Among 12 crystals of space group Imm2, I looked for one with a formation energy of −2.266 eV/atom (within 0.080 eV/atom), calculating candidates one by one with r2SCAN in VASP.

Each candidate's mean atomic mass, which was available beforehand, is given below.

```
candidate	mean atomic mass (u)
Ti2W2CN	81.57
AlGa4Sb3As2	82.10
Hg2SiH2O5	51.13
Cd2SiH2O5	33.49
HfAl2Cu2SnO8	43.30
Ti3Nb2C2N3	39.55
Si7Ge3Sn4	63.52
TiRuMo2N2	61.48
SiCO4	17.35
Zn2SiH2O5	24.09
HfTi2MoO8	41.51
Mg5Te2Se2S	56.67
```

Earlier results for crystals of space group Imm2 show that those with a higher mean atomic mass mostly also have a higher formation energy, and this is used to guide the choice of candidates.

The calculation for Ti2W2CN, the first candidate, gives −0.613 eV/atom.

Since the result is above the target, I chose a crystal with a lower mean atomic mass, namely HfAl2Cu2SnO8 (43.30 u), which gave −2.239 eV/atom.

That matches the target of −2.266 eV/atom, so this crystal is the one looked for.